Which of 10 crystals that contain gallium has a Debye temperature of 602 K, within 10 K? The Debye temperature is calculated with rev-vdW-DF2 in CP2K, one candidate at a time. The volume per atom of every candidate is known from previous calculations. Here they are.

| candidate | volume per atom (Å³) |
|---|---|
| ScGaN2 (R-3m) | 10.6 |
| GaN (zinc blende) | 11.8 |
| Sc3GaGe (Pm-3m) | 25.0 |
| Ga2Te2Se (R-3m) | 25.8 |
| Sc3GaC (Pm-3m) | 17.7 |
| LiGaS2 (I-42d) | 20.2 |
| GaRu (CsCl type) | 13.9 |
| GaInN2 (P-4m2) | 13.9 |
| GaIr3 (Cu3Au type) | 14.4 |
| GaN (rock salt) | 9.8 |

For crystals that contain gallium, the volume per atom and the Debye temperature tend to move in opposite directions. Earlier results show that a larger volume per atom mostly means a lower Debye temperature. The search follows that hint.

Starting with LiGaS2, we get 333 K. The result is too low. The next pick is ScGaN2, with a smaller volume per atom of 10.6 Å³. It returns 631 K. A straight line through the last two results puts the target at a volume per atom of about 11.5 Å³. Of the candidates left, GaN (zinc blende) comes nearest, at 11.8 Å³. It gives 601 K. The result falls within the tolerance. This is the crystal the search set out to find.